Our question is which of 13 films that contain zinc has an electron affinity equal to 3.6 eV, within a tolerance of 0.1 eV. We answer it by calculating one candidate at a time, with HSE06 in VASP 6.6.1. These calculations start from crystal structures that had been relaxed with r2SCAN.

We start from earlier calculations, which provide the band gap of each candidate. The following table summarizes them.

```
candidate,crystal structure,film,band gap (eV)
ZnCdO2(010),Cm,8.5 Å,2.1
Zn2CdHg3Te6(010),Cm,6.7 Å,2.3
ZnCd4Te4Se(11-20),R3m,4.5 Å,2.8
La2ZnNiO6(11-20),R-3,11.0 Å,1.8
ZnCd2Hg3Te3S3(010),Cm,13.0 Å,1.3
MnZnS2(11-20),P3m1,5.8 Å,2.8
ZnHgSe2(11-20),P3m1,8.3 Å,2.1
Zn4SeS3(11-20),P3m1,3.8 Å,4.2
ZnCu2GeSe2S2(110),Pmn2_1,10.0 Å,2.1
Zn5TeS4(100),I-4m2,5.9 Å,2.3
ZnHg2Te3(010),Imm2,6.9 Å,1.7
MgZn2CdS4(010),Cm,9.8 Å,3.6
ZnHgS2(10-10),P6_3mc,10.2 Å,1.7
```

Among films that contain zinc, a larger band gap has mostly gone together with a smaller electron affinity in earlier results. This helps us decide which candidate to try next.

The first candidate is MnZnS2(11-20), with a calculated electron affinity of 3.3 eV. Because this is too low, the next run is for Zn2CdHg3Te6(010), a crystal with a smaller band gap (2.3 eV). It yields 3.6 eV. This crystal meets the target within the tolerance, which concludes the search.